# Finding the pressure that gives LaAlO3 (R-3c) a desired band gap

This section seeks the pressure at which LaAlO3 (R-3c) attains a band gap of 3.926 eV, to within 0.006 eV, using PBEsol as implemented in VASP. Calculations are available only at 0, 3, 6 and 12 GPa, so the answer can be given only in terms of these settings.

The search begins at 0 GPa, where the calculation yields 3.948 eV.

With the first run at one end of the range producing a value that was too high, only settings lying on one side were left to examine. Of these, 3 GPa came next, and the result was 3.922 eV.

The result is thus within the tolerance, which concludes the search after two runs.

If one interpolates between the runs, exactly 3.926 eV is expected at about 2.54 GPa.